**Finding a crystal with a given elastic constant C44 among crystals that contain gallium**

We have 8 crystals that contain gallium and want the one with an elastic constant C44 of 59 GPa, allowing 4 GPa. The elastic constant C44 is calculated with optB88-vdW in SIESTA for one candidate at a time.

The table below lists the formation energy for each candidate, taken from earlier calculations.

```
candidate                  formation energy (eV/atom)
GaBiO3 (cubic perovskite)                     −1.5483
GaBAsP (R3m)                                  −0.1369
GaN (zinc blende)                             −0.7522
GaInS2 (P-6m2)                                −0.7778
GaInS2 (R3m)                                  −0.7041
LaGaO3 (cubic perovskite)                     −2.9296
YGaN2 (R-3m)                                  −1.1562
Ga3InSe2S2 (P3m1)                             −0.6707
```

To choose the next candidate, we use a trend seen in earlier results for crystals that contain gallium: those with a higher formation energy mostly have a lower elastic constant C44.

1. Our first run is for LaGaO3, which gives 112 GPa.
2. That is too high, so the next candidate should have a higher formation energy: GaBiO3, with −1.5483 eV/atom. It gives 98 GPa.
3. The value is too high, so we choose GaInS2 (P-6m2), which has a higher formation energy of −0.7778 eV/atom. The calculation gives 14 GPa.
4. Drawing a straight line through the last two points, we expect the target at a formation energy of about −1.1906 eV/atom. We pick YGaN2, whose formation energy of −1.1562 eV/atom is nearest, and get 60 GPa.

That meets the target of 59 GPa within the tolerance, so this is the crystal we wanted.